Target transverse strain for VWSe2S2 (P-6m2): search over the strain along [1-100] under uniaxial stress

The transverse strain of VWSe2S2 (P-6m2) is to be brought to -0.20 %, within 0.04 %, by choice of the strain along [1-100] under uniaxial stress. Runs at several settings are calculated with PBE+D3(BJ) in VASP 6.6.1. Only the settings -2, -1, +1 and +2 % can be used for the runs.

First, +2 % is tried. This gives -0.38 %.
Because a crystal that is stretched in one direction usually shrinks across it, a value that is too low indicates on which side the next setting should lie. The setting -1 % was taken and yielded 0.19 %.
Linear estimation from the last two runs points to about +1.1 %, so +1 % is used as the nearest setting. This yields -0.19 %.
This result is accepted, as it falls within the tolerance of the target. The search required three runs.